Goal: among 13 crystals that contain aluminium, find one whose elastic constant C11 is 406 GPa within 10 GPa. Calculations use PBEsol in the unnamed plane-wave code, one crystal at a time. We already have the volume per atom of every candidate from earlier calculations. The table shows them.

```
candidate    structure  volume per atom (Å³)
Ba2AlOsS6        Fm-3m                  20.9
Hf2AlN            R-3m                  15.5
ZrAlWC           P-6m2                  14.7
AlGa2In3As6       P3m1                  25.4
Al2CuPt         P4/mmm                  13.7
V2AlFe3         P4/mmm                  11.3
AlCuAg            P3m1                  14.5
Al3InO6             R3                   9.5
ScAl         CsCl type                  18.7
AlGaInN3          P3m1                  12.4
AlNiAg2          F-43m                  14.5
Ba2AlRuO6        Fm-3m                  12.1
Zn2AlInO5     P6_3/mmc                  11.4
```

Earlier results for crystals that contain aluminium show that a larger volume per atom mostly goes with a lower elastic constant C11. This guides the choice.

1. For AlNiAg2, the first candidate, the elastic constant C11 is 140 GPa.
2. That falls short. A smaller volume per atom should help, so we take Al3InO6 with 9.5 Å³. It yields 406 GPa.

The result meets the target of 406 GPa, so this is our crystal.